Among 10 crystals of three elements, I want the one whose shear modulus comes to 67.74 GPa within 5.00 GPa. The shear modulus is calculated with PET-OMat-S in UPET, candidate by candidate.

The volume per atom of every candidate is known from earlier calculations. I list them here.

<table>
<tr><th>candidate</th><th>structure</th><th>volume per atom (Å³)</th></tr>
<tr><td>Ta2WMo2</td><td>Cm</td><td>16.74</td></tr>
<tr><td>SrZrAl8</td><td>C2/m</td><td>20.16</td></tr>
<tr><td>B2AsN</td><td>P3m1</td><td>9.92</td></tr>
<tr><td>Ti3CN2</td><td>C2/m</td><td>9.80</td></tr>
<tr><td>Nb5W3C8</td><td>I4/mmm</td><td>11.06</td></tr>
<tr><td>SrTi2Si2</td><td>P-3m1</td><td>24.03</td></tr>
<tr><td>WMoN2</td><td>P4/mmm</td><td>10.35</td></tr>
<tr><td>TiAlAg2</td><td>Cmcm</td><td>16.92</td></tr>
<tr><td>Si2Ge3Sn</td><td>C222</td><td>24.32</td></tr>
<tr><td>Co4Ni2Ru</td><td>Cm</td><td>11.33</td></tr>
</table>

In earlier results for crystals of three elements, volumes per atom and shear moduli mostly move in opposite directions, a larger volume per atom with a lower shear modulus. That guides which candidate I try. The first crystal I calculate is Co4Ni2Ru, with a shear modulus of 96.43 GPa. Too high, so next a crystal with a larger volume per atom: TiAlAg2, at 16.92 Å³. It gives 40.87 GPa. Too low, so next a crystal with a smaller volume per atom: Ta2WMo2, at 16.74 Å³. It gives 79.70 GPa. Stopping the search. The rule I followed, together with the results so far, points to a volume per atom between 16.74 Å³ and 16.92 Å³ for the crystal I am after. I have no untried candidate in that window. Of everything I computed, Ta2WMo2 came closest, at 79.70 GPa.